Finding a crystal with a wanted mean nearest-neighbour distance among crystals of space group C2 that contain phosphorus

Which of these 11 crystals of space group C2 that contain phosphorus reaches a mean nearest-neighbour distance of 2.3206 Å, to within 0.0100 Å? To find out, we run PBEsol calculations in VASP, one crystal after another. Each candidate's mean atomic mass is available from the outset and is listed below.

| candidate | mean atomic mass (u) |
|---|---|
| Cu2Ag4AsPSe8 | 81.01 |
| Al4GaInAs2P4 | 47.18 |
| Ga5As2P3 | 59.14 |
| Zn2Cu2SiSn3P8 | 55.62 |
| Ga2In8As8PN | 85.12 |
| KInP2Te7 | 100.82 |
| Ga3InB2P6 | 44.29 |
| NbCrP8 | 39.27 |
| Zn3CuSiSn3P8 | 55.73 |
| Al3InAs2P2 | 50.94 |
| Tl2CuAgSn4P8 | 81.43 |

The search draws on a trend seen in earlier results for crystals of space group C2 that contain phosphorus: a higher mean atomic mass mostly comes with a larger mean nearest-neighbour distance.

First up is Ga2In8As8PN. The calculation gives a mean nearest-neighbour distance of 2.4704 Å. Too high, so we pick a candidate with a lower mean atomic mass. Ga5As2P3 has 59.14 u and gives 2.3733 Å. Going by a straight line through the last two points, the target should sit at a mean atomic mass of about 45.04 u. The best match still available is Ga3InB2P6, with 44.29 u. Its result is 2.1210 Å. A linear estimate from the last two results points to a mean atomic mass of roughly 56.04 u. We take Zn3CuSiSn3P8, at 55.73 u the nearest one left, and obtain 2.3322 Å. The last two results, joined by a straight line, point to a mean atomic mass near 55.10 u. Running Zn2Cu2SiSn3P8, whose mean atomic mass of 55.62 u is the nearest among those left, gives 2.3143 Å. Since the value is within the tolerance, this is the crystal the search was meant to find.